Searching selenium-doped crystals for a target change in volume per atom

We are looking for a crystal among 9 selenium-doped crystals whose change in volume per atom is 3.8 %, give or take 0.2 %. Each candidate is calculated separately with PBEsol in the unnamed code.

We start from the distance to the site's neighbours of each candidate, which earlier calculations provide. The table shows the values.

| candidate | crystal structure | defect | mean distance to neighbours (Å) |
|---|---|---|---|
| Ga7InP8 | I-4m2 | Se-doped, cell of 32 atoms | 2.549 |
| AlP | zinc blende | Se-doped, cell of 54 atoms | 2.527 |
| Nb3Te | Pm-3n | Se-doped, cell of 32 atoms | 2.879 |
| AlN | wurtzite | Se-doped, cell of 48 atoms | 2.328 |
| RuO2 | P4_2/mnm | Se-doped, cell of 24 atoms | 2.236 |
| AlGaInSb3 | Cm | Se-doped, cell of 36 atoms | 2.686 |
| LaBr3 | P6_3/m | Se-doped, cell of 24 atoms | 3.407 |
| Zr3O | P6_322 | Se-doped, cell of 24 atoms | 2.546 |
| SiO2 | P3_221 | Se-doped, cell of 27 atoms | 1.838 |

Earlier results for selenium-doped crystals show that those with a larger distance to the site's neighbours mostly have a smaller change in volume per atom. We use this to guide the choice.

The search begins with Se-doped RuO2. Its change in volume per atom is 5.3 %. Since the result is too high, the next candidate should have a larger distance to the site's neighbours. We take Se-doped AlP (2.527 Å) and get 0.5 %. The last two results give a linear estimate of about 2.327 Å for the distance to the site's neighbours. Of the crystals still left, Se-doped AlN is closest at 2.328 Å. Its result is 3.9 %. With this result, the crystal we were after has been found.